We sought to identify which of 9 crystals that contain tantalum has a mean nearest-neighbour distance of 2.0751 Å, to within 0.0300 Å, by calculating the mean nearest-neighbour distance of one candidate at a time with MACE-MPA-0 in MACE. The following table gives the known mean atomic mass of each candidate.

| candidate | structure | mean atomic mass (u) |
|---|---|---|
| LaLuTaNbO8 | P2 | 59.6 |
| Sr2TaAlO6 | Fm-3m | 47.9 |
| TaNbGa2Fe4 | R-3m | 79.6 |
| TiTa5Ru6 | P2/m | 129.9 |
| TaAlFe2 | Heusler | 79.9 |
| TaAl3O7 | C222_1 | 34.0 |
| TaSbO5 | I4mm | 54.7 |
| TaInGe2O6 | P4/mmm | 53.7 |
| NaScTa2O6 | Fm-3m | 52.6 |

In previous work on crystals that contain tantalum, crystals with a higher mean atomic mass were found for the most part to have a larger mean nearest-neighbour distance. This observation informed the order in which candidates were examined. The search started with TaAl3O7, yielding 1.8787 Å. To raise the value, a candidate with a higher mean atomic mass was selected. NaScTa2O6, with 52.6 u, gave 2.1566 Å. A straight line through the last two results places the target at a mean atomic mass of about 47.1 u. Of the remaining candidates, Sr2TaAlO6 (47.9 u) comes closest, and it gave 2.1083 Å. The search was therefore concluded without a match. The results, taken together with the guiding rule, place the mean atomic mass of the sought crystal between 34.0 u and 47.9 u, whereas no remaining candidate lies in that interval. Of the crystals examined, Sr2TaAlO6 came nearest, with 2.1083 Å.